### Search among crystals of space group P-3m1 that contain nitrogen for a specified elastic constant C12

The question is which of 14 crystals of space group P-3m1 that contain nitrogen has an elastic constant C12 of 85.23 GPa, within 6.00 GPa. Candidates were calculated one after another with PET-OMat-S using UPET. Values of the mean nearest-neighbour distance, obtained in earlier calculations, are available for all candidates and are listed below.

| candidate | mean nearest-neighbour distance (Å) |
|---|---|
| Zr2WN3 | 2.2374 |
| LaSc2N3 | 2.3587 |
| Ti4NbCrN6 | 2.1166 |
| Sc2AlN3 | 2.1730 |
| ZrNbN2 | 2.2843 |
| Sc2GaN3 | 2.2113 |
| TaMoN2 | 2.2056 |
| ZrHf2WN4 | 2.2631 |
| Zr4Nb2C3N3 | 2.2809 |
| TiCrWN3 | 2.0922 |
| TiTa2CN2 | 2.1787 |
| VCo2N3 | 2.0184 |
| Zr4Sn2CN | 2.4960 |
| Sc2BN3 | 2.0861 |

Earlier results for crystals of space group P-3m1 that contain nitrogen show that those with a larger mean nearest-neighbour distance mostly have a lower elastic constant C12. This relation was used to guide the choice of candidates. The search was begun with Sc2BN3, for which 433.34 GPa was obtained. As the value exceeded the target, Zr4Sn2CN, whose mean nearest-neighbour distance is larger at 2.4960 Å, was calculated next and gave 88.88 GPa. This crystal is thus the one that was looked for, and no further candidates were calculated.